At which share of Ca replaced by Zn does the density of CaO (rock salt) come to 5.0 g/cm³, to within 0.2 g/cm³? We answer this question with PET-OMAD-S calculations in UPET. The search is restricted to the settings at which runs can be performed, namely 0, 25, 50, 75 and 100 %.

A first calculation at 100 % gives a value of 7.0 g/cm³.

The first run was made at the extreme setting, and the value obtained is too high. Only settings on one side remain, so 75 % is taken next. It gives 5.8 g/cm³.

A straight line through the last two runs reaches the target at about 58 %. The nearest available setting is 50 %, which gives 4.9 g/cm³.

This lies within the tolerance of the target, and the search ends here after three runs.